For Cd2As3I (C2/c), the biaxial strain in the (001) plane that gives an effective hole mass of 0.41 mₑ within 0.01 mₑ is determined with PBEsol, using VASP 6.6.1. The available settings are limited to 0, +1.5, +3 and +4.5 %.

The first run, at +3 %, gives 0.43 mₑ. A second run at 0 % is needed, because the first value is too high and one run gives no direction. It yields 0.50 mₑ. A straight line through the last two runs reaches the target at about +3.9 %. The nearest available setting, +4.5 %, gives 0.41 mₑ. The tolerance is met, and the search is concluded after three runs.